# Nb4N3 (I4/mmm): setting the mean nearest-neighbour distance by biaxial strain in the (110) plane

Target: a mean nearest-neighbour distance of 2.189 Å for Nb4N3 (I4/mmm), within 0.002 Å. The setting varied is biaxial strain in the (110) plane, and each run uses PBE in VASP. Runs can be performed only at -1.5, -0.75, 0, +0.75 and +1.5 %.

Starting at 0 % gives 2.178 Å. +1.5 % is chosen next because the value is too low and stretching a crystal usually moves its atoms apart. It gives 2.199 Å. A linear estimate from the last two runs puts the target near +0.79 %. The closest setting available, +0.75 %, gives 2.189 Å. The result is close enough to the target, and no further runs are needed.